The aim was to find the share of Nb replaced by Ta at which the formation energy of Nb3Co3SiGe2 (P-62m) reached -0.4619 eV/atom, within 0.0030 eV/atom. This was determined by calculations with SevenNet-l3i5 in SevenNet. Only the settings 0, 33.3, 66.7 and 100 % were open to calculation.

The first run, at 0 %, gave -0.5194 eV/atom. At the outermost setting, the first run had returned a value below the target. The search continued on the one remaining side with 33.3 %, which gave -0.5008 eV/atom.

The direction was right but the step too short, and a run further on, at 66.7 %, followed, giving -0.4811 eV/atom. From the last two runs, a linear estimate placed the target at roughly 99 %. The nearest setting available was 100 %, which gave -0.4599 eV/atom. With this value inside the tolerance, the search was complete after four runs.